The aim is to find the strain along [111] under uniaxial stress at which Fe (bcc) has a volume per atom of 10.706 Å³, to within 0.006 Å³. Each run uses PBEsol in VASP 6.6.1. Only the settings -2.4, -1.6, -0.8 and 0 % can be computed.

Starting at 0 %, the calculation returns 10.796 Å³.

The current result is too high, and stretching a crystal usually gives it more volume. This points to -1.6 % as the next setting. The run there gives 10.709 Å³.

This meets the tolerance. The search is complete.